This search goes through 15 crystals that contain selenium, calculating one minimum direct gap at a time with rev-vdW-DF2 in Quantum ESPRESSO 7.5, until one comes within 0.07 eV of 1.60 eV.

For each candidate we already have the mean nearest-neighbour distance from previous calculations:

| candidate | structure | mean nearest-neighbour distance (Å) |
|---|---|---|
| Hf5Se7S3 | P3m1 | 2.621 |
| BSe | P-3m1 | 1.892 |
| Mo4Te2Se3S3 | P3m1 | 2.525 |
| Ga2TeSe | P3m1 | 2.521 |
| Ge2SeS | P2_1/m | 2.494 |
| MoSeS | R3m | 2.455 |
| InSe | R3m | 2.671 |
| Sc6Sn3Te11Se | Cm | 2.910 |
| Sn2SeS3 | P2_1/m | 2.608 |
| SnSeS | P3m1 | 2.656 |
| Pb8Te2Se3S3 | Pm | 2.960 |
| ZnPbSeS | P-6m2 | 2.523 |
| W3MoSe8 | Pmm2 | 2.542 |
| NbReW2Se8 | Pmm2 | 2.540 |
| AlSe | P-6m2 | 2.468 |

The choice of candidate is guided by earlier results for crystals that contain selenium, in which a larger mean nearest-neighbour distance mostly came with a smaller minimum direct gap.

First, we calculate BSe. The result is 2.96 eV. Too high. The next choice is MoSeS, with a larger mean nearest-neighbour distance of 2.455 Å, and it yields 1.60 eV. This crystal is the one we were looking for, so the search ends after two runs.